Locating a wanted maximum zone-centre phonon frequency without LO shift among crystals of space group C2/m

The task is to find which of 11 crystals of space group C2/m has a maximum zone-centre phonon frequency without LO shift of 286 cm⁻¹, to within 20 cm⁻¹. Calculations with MACE-MPA-0 in MACE give the maximum zone-centre phonon frequency without LO shift of one candidate at a time. The following table reports the volume per atom of each candidate as known from earlier calculations.

<table>
<tr><th>candidate</th><th>volume per atom (Å³)</th></tr>
<tr><td>GaAuS2</td><td>19.1</td></tr>
<tr><td>Mg2CuHg3O6</td><td>13.8</td></tr>
<tr><td>ZnPb4Te5</td><td>33.1</td></tr>
<tr><td>CoPd5</td><td>14.9</td></tr>
<tr><td>Mg3ZnSe4</td><td>20.5</td></tr>
<tr><td>Co2Cu2Ag</td><td>12.9</td></tr>
<tr><td>LiAg3I4</td><td>29.1</td></tr>
<tr><td>ScAlIn2N4</td><td>11.5</td></tr>
<tr><td>CsNdNi4As4</td><td>19.7</td></tr>
<tr><td>Mg4HfSiO8</td><td>11.0</td></tr>
<tr><td>Li2ScAsS4</td><td>18.1</td></tr>
</table>

For crystals of space group C2/m, earlier results link a larger volume per atom to a lower maximum zone-centre phonon frequency without LO shift in most cases, and the search relies on this link. First in line is Mg2CuHg3O6, with a calculated maximum zone-centre phonon frequency without LO shift of 605 cm⁻¹. The value lies above the target, and LiAg3I4, with a larger volume per atom of 29.1 Å³, comes next. The calculation yields 159 cm⁻¹. Since the value is too low, the search moves to Mg3ZnSe4, whose volume per atom is smaller at 20.5 Å³. Its result is 283 cm⁻¹. This crystal fits the target of 286 cm⁻¹, and the search concludes after three runs in total.